Using r2SCAN in GPAW 26.7.0, we determined the biaxial strain in the (110) plane required for the volume per atom of CdTe (rock salt) to equal 27.51 Å³ within 0.04 Å³. Runs are available at -1.5, -0.75, 0, +0.75 and +1.5 % and at no other settings.

An initial calculation at 0 % returned 27.95 Å³. It is known that stretching a crystal usually gives it more volume. With the current value too high, the search moved to -1.5 %, where the result was 27.50 Å³. With this value inside the tolerance, the search was concluded.